Using PET-OMAD-S+D3(BJ) in UPET 0.3.1, we look for the biaxial strain in the (11-20) plane at which the c-axis lattice thermal conductivity at 300 K of SiC (P6_3mc) equals 247.6 W/(m K) to within 6.0 W/(m K). Keep in mind that calculations are available only at 0, +0.8, +1.6 and +2.4 %, so the answer has to be one of these settings.

The first run, at 0 %, gives 309.1 W/(m K). Result of the first run, at an extreme setting: too high. Settings on one side are therefore excluded, and +0.8 % is run next. It gives 288.8 W/(m K).

A straight line through the last two runs reaches the target at about +2.42 %. The nearest available setting is +2.4 %, which gives 231.8 W/(m K). A linear estimate from the last two points puts the target near +1.96 %. We take the closest setting, +1.6 %, and obtain 263.0 W/(m K). The search ends without a match. The neighbouring settings +1.6 % and +2.4 % give results on either side of 247.6 W/(m K), and both fall outside the tolerance. Of the two, +1.6 % comes closest, at 263.0 W/(m K). Interpolating linearly between them puts the target at about +1.99 %.